The aim is to find the share of Ti replaced by Ge at which TiO2 (P3_221) has a formation energy of −2.249 eV/atom, within 0.070 eV/atom. The runs were made with r2SCAN in GPAW. The choice is limited to 0, 33.3, 66.7 and 100 %, since these are the only settings at which runs can be made.

Starting at 100 %, the calculation gives −1.728 eV/atom.

The first run used a setting at one end of the available range, and its result was too high. Only settings on one side of it remain, so the next run uses 66.7 %, which gives −2.209 eV/atom.

This is close enough to the target to fall within the tolerance, and the search finishes with two runs.